At which thickness of a film with (10-11) faces does the density of states near the Fermi level of Ba2N (R-3m) reach 0.547 states/eV per atom, within 0.004 states/eV per atom? Calculations with LDA in VASP 6.6.1 are used to find out. The geometries come from an earlier relaxation with r2SCAN. For this, the options are 6.7, 10.1, 13.4 and 16.8 Å, with nothing outside that list.

Run one is at 16.8 Å and comes out at 0.627 states/eV per atom.
Run one used an extreme setting, and its value was too high. That leaves settings on one side only, and 13.4 Å comes next, giving 0.616 states/eV per atom.
Since the last step helped but fell short, we continue to 10.1 Å. The result is 0.549 states/eV per atom.
That falls within tolerance, which finishes the search in three runs.